Among 12 crystals that contain rubidium, I looked for one with an effective hole mass of 1.21 mₑ (within 0.08 mₑ), calculating candidates one by one with PBEsol in Quantum ESPRESSO.

From earlier calculations, the band gap is already available for all candidates:

| candidate | structure | band gap (eV) |
|---|---|---|
| Rb3BrO | Pm-3m | 0.40 |
| RbKSe3 | Cm | 0.63 |
| Rb2K2ZnP2 | R3m | 0.88 |
| RbK5Br6 | C2/m | 4.33 |
| CsRbGe2Cl6 | P4/mmm | 0.53 |
| Cs2RbInF6 | Fm-3m | 5.43 |
| CsRbTiI3Br3 | C2 | 0.69 |
| RbBe2BO3F2 | R32 | 6.08 |
| Cs3RbH4 | Pm-3m | 1.60 |
| RbYS2 | R-3m | 2.15 |
| RbLiSe | P4/nmm | 2.38 |
| RbGeI2Br | Cm | 0.70 |

Earlier results for crystals that contain rubidium show that those with a larger band gap mostly also have a larger effective hole mass, and this is used to guide the choice of candidates.

The calculation for RbLiSe, the first candidate, gives 0.88 mₑ. The value is too low. Moving to a larger band gap, the next candidate was RbK5Br6, with 4.33 eV, and it gave 1.26 mₑ. At 1.26 mₑ, RbK5Br6 satisfies the target of 1.21 mₑ, after two runs in total.